I looked for the thickness of a film with (001) faces that brings the mean nearest-neighbour distance of TaSi2 (I4/mmm) to 2.575 Å, within 0.004 Å, using PBEsol in the unnamed code. Only 4.1, 8.2, 12.2 and 16.3 Å are available as settings for the runs, so intermediate values can't be checked directly.

The first run, at 16.3 Å, gives 2.595 Å. Since the first run used an extreme setting and its value was too high, the search can only move one way from there. The next run, with 8.2 Å, gave 2.542 Å. The target lies between the results at 8.2 Å and 16.3 Å, so the next run is at 12.2 Å, in between. It gives 2.575 Å. Good enough, as it's inside the tolerance, and the search ends there.

All of the runs mentioned so far are collected here, oldest first:

| thickness (Å) | mean nearest-neighbour distance (Å) |
|---|---|
| 16.3 | 2.595 |
| 8.2 | 2.542 |
| 12.2 | 2.575 |